The task is to find which of 11 crystals that contain selenium has a band gap of 3.3 eV, to within 0.1 eV. We work through the candidates one by one. The calculations use PBE0@PBE in GPAW. The structures used here come from an earlier relaxation with PBE. For each candidate, the mean atomic mass is known in advance. The values are listed here.

| candidate | mean atomic mass (u) |
|---|---|
| Sn4SeS7 (R3m) | 64.85 |
| Cd6Te5Se (P31m) | 115.95 |
| Sr2Zr2Se3O3 (Pmmm) | 64.26 |
| BeCdTeSe (P3m1) | 82.00 |
| BaMgTeSe (R3m) | 92.05 |
| CdSe (wurtzite) | 95.69 |
| ZnCdSe2 (P-4m2) | 83.93 |
| MgZn3Se2S2 (P3m1) | 55.31 |
| Sn2Pb2Te2SeS (Pm) | 127.26 |
| Cd5Te2Se3 (Imm2) | 105.42 |
| Zn4Se3S (Cm) | 66.31 |

Earlier results for crystals that contain selenium show a trend. Those with a higher mean atomic mass mostly have a smaller band gap. I used this to choose the next candidate.

First we calculate BaMgTeSe. It gives 3.1 eV. That value is too low. We move to a lower mean atomic mass and take ZnCdSe2, whose mean atomic mass is 83.93 u. The result is 2.2 eV. With ZnCdSe2, we got further from the target. This does not fit the rule of thumb. The mean atomic mass is only part of the story. The search continues. Since the result is too low, we look for a lower mean atomic mass. Sr2Zr2Se3O3 has 64.26 u. Its result is 2.6 eV. Since the result is too low, we look for a lower mean atomic mass. MgZn3Se2S2 has 55.31 u. Its result is 3.2 eV. It meets the target within the tolerance. The search needed four runs to find this crystal.